To find the strain along [111] under uniaxial stress that brings the birefringence of MgSe (rock salt) to -0.0085 (within 0.0004), I ran a series of PBEsol calculations with VASP 6.6.1. For this one, runs can be done at -4.5, -3, -1.5 and 0 % and nowhere in between.

Starting at -3 %, the run gives -0.0072.

Too high, but a single run doesn't show the trend. A second run at -4.5 % gives -0.0093. This is a case where the available settings are simply too coarse. The results for the neighbours -4.5 % and -3 % bracket -0.0085, but neither is within tolerance. The nearest is -4.5 %, at -0.0093. A straight-line interpolation between the two suggests about -3.9 %.